At what pressure does the density of MoSi2 (I4/mmm) come to 6.605 g/cm³, to within 0.020 g/cm³? I looked for it with r2SCAN, run in GPAW. At the moment the only settings I can compute are 0, 4, 8 and 12 GPa.

At 0 GPa, the first result is 6.274 g/cm³. Right now the value is too low. Since pressure raises the density, I moved to 4 GPa. The value there is 6.387 g/cm³. From the last two runs, a linear estimate gives about 11.7 GPa. The closest available choice is 12 GPa. The result there is 6.595 g/cm³. This one is within the tolerance. The search is finished.